# Which of the crystals that contain zirconium has the wanted Young's modulus

Which of 16 crystals that contain zirconium has a Young's modulus of 155.4 GPa, within 10.0 GPa? The Young's modulus is calculated with SevenNet-l3i5 in SevenNet 0.13.0, one candidate at a time.

Previous calculations provide the volume per atom of each candidate. They are listed in the table below.

| candidate | structure | volume per atom (Å³) |
|---|---|---|
| ZrHf2TaSi8 | C222 | 15.79 |
| ZrHf3O8 | C2/c | 11.40 |
| ZrHfTa4Nb6N12 | Cm | 11.03 |
| ZrHfPb2O6 | R3m | 14.96 |
| SrZr2SnO6 | Pmm2 | 15.06 |
| ZrCrAgSe4 | P2/m | 23.78 |
| LuZrAuPt3 | Cm | 18.55 |
| Zr2S3O | Pmc2_1 | 16.10 |
| ZrNbO4 | R-3m | 11.06 |
| ZrTaSiC | R3m | 15.06 |
| Zr3Ge3N8 | C2 | 13.04 |
| Sc2Zr2O7 | Fd-3m | 12.44 |
| Zr3C2N | I4/mmm | 12.91 |
| ZrTiO2 | P-6 | 11.54 |
| ZrHf2SnO8 | Cm | 14.36 |
| Na2CaZrS4 | Pc | 21.80 |

To choose among the candidates, we use what earlier results for crystals that contain zirconium show: a larger volume per atom mostly comes with a lower Young's modulus.

The search starts with LuZrAuPt3, which gives 125.3 GPa. The result falls short, and the next choice is Zr2S3O, whose volume per atom of 16.10 Å³ is smaller. It yields 133.1 GPa. Since the result lies below the target, we turn to a crystal with a smaller volume per atom. This is SrZr2SnO6, at 15.06 Å³, and it gives 116.0 GPa. The rule of thumb fails for SrZr2SnO6, whose result lies further from the target. Something besides the volume per atom plays a part, and the search continues. Since the result lies below the target, we turn to a crystal with a smaller volume per atom. This is Zr3Ge3N8, at 13.04 Å³, and it gives 151.4 GPa. This crystal is the one that was looked for, so the search ends here.